Finding a crystal with a target minimum direct gap among crystals of four elements

Goal: find, among 12 crystals of four elements, one with a minimum direct gap of 0.54 eV (±0.09 eV). Each candidate is calculated in turn with PBE+rVV10L in VASP.

Earlier calculations give the volume per atom of each candidate:

\begin{tabular}{lr}
\hline
candidate & volume per atom (Å³) \\
\hline
KHf2BiO6 (P4/mmm) & 13.89 \\
PbAs2Te2O2 (R-3m) & 21.22 \\
InBSbP (R3m) & 22.07 \\
Sr2HfTiO6 (P4mm) & 13.15 \\
ZrCdBr2O2 (P4mm) & 19.61 \\
Mo2TeSeS2 (P3m1) & 20.52 \\
Ba3Hf2PbO9 (P4/mmm) & 15.21 \\
La2LuInO6 (R3) & 15.47 \\
Sr2ZrTiO6 (P4mm) & 13.39 \\
KScHf2O6 (P4/mmm) & 13.34 \\
YGaInN3 (P3m1) & 12.40 \\
Hf2GeSnO8 (Cmm2) & 11.83 \\
\hline
\end{tabular}

Going by past results for crystals of four elements, those with a larger volume per atom mostly show a smaller minimum direct gap, and the candidate is chosen accordingly.

First up: Sr2HfTiO6, giving 2.11 eV. Since the value is too high, the next candidate is ZrCdBr2O2, whose volume per atom is larger (19.61 Å³). Result: 1.37 eV. Too high. A larger volume per atom should help, so InBSbP (22.07 Å³) comes next and yields 0.55 eV. 0.55 eV for InBSbP is close enough to 0.54 eV. That took three runs.